The task is to find the biaxial strain in the (010) plane giving Cd3Pd3Sb2 (Pm) a volume per atom of 20.662 Å³, to within 0.020 Å³. Runs are done with PET-OMat-S in UPET. At present, runs can be done only at 0, +1, +2 and +3 %.

Run 1 at +1 % gives 20.535 Å³. So far the result is too low, and stretching a crystal usually gives it more volume. The search therefore moves to +2 %, giving 20.669 Å³. This is within tolerance of the target, so the search ends. Exactly 20.662 Å³ would follow at about +1.95 %, interpolating between the runs.